Target: a volume per atom of 24.663 Å³ for HfSe2 (CdI2 type), within 0.010 Å³. Calculations with rev-vdW-DF2 in VASP 6.6.1 search over strain along [11-20] under uniaxial stress. Only the settings -1.5, -1, -0.5 and 0 % are available for runs.

Run one: 0 %, with 24.826 Å³. So far the result is too high, and stretching a crystal usually gives it more volume. The search therefore moves to -0.5 %: 24.746 Å³. A linear estimate from the last two runs puts the target near -1.02 %. The closest setting, -1 %, yields 24.666 Å³. That is close enough to 24.663 Å³, within tolerance, so no further run is made.

The runs above, in sequence:

```
strain (%),volume per atom (Å³)
0,24.826
-0.5,24.746
-1,24.666
```